The electron affinity of ScAlN2 (Pmmn) as a function of thickness of a film with (010) faces

The question here: at what thickness of a film with (010) faces does the electron affinity of ScAlN2 (Pmmn) reach 2.142 eV, within 0.030 eV? We answer it with HSE06 calculations in VASP. The crystal structures had been relaxed beforehand, using PBEsol. Calculations can be done at 4.4, 6.5, 8.7 and 10.9 Å and at no other settings.

The first run, at 8.7 Å, gives 2.264 eV. The value is too high, and one run alone does not show the direction, so we add a run at 6.5 Å. Result: 2.143 eV. This is within the tolerance, and no further runs are needed.